We look among 9 crystals of the NiAs type for one whose maximum zone-centre phonon frequency without LO shift equals 117.36 cm⁻¹ to within 3.00 cm⁻¹. Each candidate in turn receives a CHGNet 0.3.0 calculation in the chgnet package.

Previous calculations provide the volume per atom of all candidates, and the following table summarizes them.

| candidate | volume per atom (Å³) |
|---|---|
| AuSn | 24.0 |
| RhSn | 19.6 |
| MnS | 17.2 |
| NbS | 15.8 |
| PdBi | 23.2 |
| IrSn | 20.0 |
| CoSn | 16.9 |
| NiS | 13.3 |
| PtBi | 23.6 |

The choice of the next candidate follows a trend seen in earlier results for crystals of the NiAs type: a larger volume per atom mostly comes with a lower maximum zone-centre phonon frequency without LO shift.

We begin with NbS, which gives 260.87 cm⁻¹. This result is too high, so we turn to a crystal with a larger volume per atom: AuSn, whose volume per atom is 24.0 Å³. It gives 87.19 cm⁻¹. A linear estimate from the last two results places the target near a volume per atom of 22.6 Å³. We take PdBi, the closest of those left at 23.2 Å³, and obtain 121.49 cm⁻¹. A straight line through the last two results puts the target at a volume per atom of about 23.3 Å³. Among the remaining candidates, PtBi comes nearest (23.6 Å³), and it gives 116.21 cm⁻¹. This crystal matches the target 117.36 cm⁻¹ and ends the search after four runs.